### Matching a wanted band gap for AlH3 (R-3c) by adjusting the biaxial strain in the (10-10) plane

Question: at which biaxial strain in the (10-10) plane does the band gap of AlH3 (R-3c) reach 3.381 eV, within 0.020 eV? We answer it with calculations using r2SCAN in VASP. The available settings are -2.25, -1.5, -0.75 and 0 %. There are no runs at any other setting.

At 0 %, the result is 3.055 eV.

We started at one end of the settings and landed too low. So the search continues on the only side left, with −0.75 %, giving 3.167 eV.

A linear estimate from the last two runs gives about −2.18 %. The closest available setting is −2.25 %, and it gives 3.379 eV.

That is within the tolerance, so the search stops here.

The table below repeats each run from the text above, in chronological order.

<table>
<tr><th>strain (%)</th><th>band gap (eV)</th></tr>
<tr><td>0</td><td>3.055</td></tr>
<tr><td>−0.75</td><td>3.167</td></tr>
<tr><td>−2.25</td><td>3.379</td></tr>
</table>